Search for a specific effective electron mass among crystals that contain aluminium

To find an effective electron mass of 0.307 mₑ, within 0.020 mₑ, among 10 crystals that contain aluminium, I ran PBEsol calculations in Elk 10.4.9 for one candidate after another.

Listed here is the band gap of each candidate, as obtained in earlier calculations.

| candidate | structure | band gap (eV) |
|---|---|---|
| AlBSbP | P3m1 | 0.593 |
| LaYAl2O6 | R32 | 4.516 |
| Al2InAs3 | I-4m2 | 0.977 |
| Al4SbAs3 | P-43m | 0.638 |
| InAlSb2 | P3m1 | 0.397 |
| AlGa3P4 | P-43m | 1.478 |
| AlN | NiAs type | 4.747 |
| Al2InSb3 | I-4m2 | 0.760 |
| SrAlSiH | P3m1 | 0.420 |
| GaAl3N4 | P-43m | 3.313 |

For crystals that contain aluminium, previous results indicate that the band gap and the effective electron mass tend to rise together: where the band gap is larger, the effective electron mass is mostly larger as well. This informs the order of candidates.

For the first candidate, InAlSb2, the effective electron mass comes out as 0.040 mₑ. The value is too low. Moving to a larger band gap, the next candidate was Al2InAs3, with 0.977 eV, and it gave 0.069 mₑ. Since the result is below the target, I chose a crystal with a larger band gap, namely GaAl3N4 (3.313 eV), which gave 0.445 mₑ. Since the result is above the target, I chose a crystal with a smaller band gap, namely AlGa3P4 (1.478 eV), which gave 0.313 mₑ. This is the crystal in question, and the search ends after four runs.